# Finding the right density among crystals that contain carbon

Which of 11 crystals that contain carbon had a density of 6.295 g/cm³, within 0.300 g/cm³? The density was calculated for one candidate at a time with SevenNet-l3i5 in SevenNet.

The mean atomic mass was already known for every candidate, as the table below lists.

| candidate | mean atomic mass (u) |
|---|---|
| SiCO4 (F-43m) | 17.35 |
| NbAlWC (P-6m2) | 78.93 |
| Ta4Ru2C3N3 (P-62m) | 83.67 |
| Nb2C (CdI2 type) | 65.94 |
| CrC (rock salt) | 32.00 |
| NbWC2 (P-6m2) | 75.19 |
| VGaGeC (R3m) | 51.33 |
| Y6AlGaC2 (R-3m) | 65.42 |
| Zr3Hf3Al6C10 (P-3m1) | 49.60 |
| GeCO4 (C2) | 24.77 |
| Si5C3 (Pm) | 22.06 |

Previous calculations on crystals that contain carbon had shown a tendency for the density to be higher when the mean atomic mass was higher. That tendency guided which candidate came next.

First came Si5C3, and its density turned out to be 2.804 g/cm³. The value was too low, pointing to a higher mean atomic mass. The next candidate, Zr3Hf3Al6C10 with 49.60 u, gave 6.763 g/cm³. Since the value was above the target, CrC was tried next, with a lower mean atomic mass of 32.00 u. The result was 6.147 g/cm³. With that result, the search had found its crystal after three runs.